**Share of Cd replaced by Hg as a route to a target lattice parameter a in CdTe (zinc blende)**

At which share of Cd replaced by Hg does the lattice parameter a of CdTe (zinc blende) reach 6.4651 Å, within 0.0009 Å? Calculations with Stillinger-Weber in LAMMPS 22 Jul 2025 answer this. Only 0, 25, 50, 75 and 100 % are possible as settings for the runs.

The first run, at 100 %, gives 6.4600 Å. The result of the first run, taken at an end of the available settings, is too low. This leaves the settings on one side only. With 75 %, the calculation gives 6.4645 Å. That meets the target within the tolerance, so the search finishes with two runs.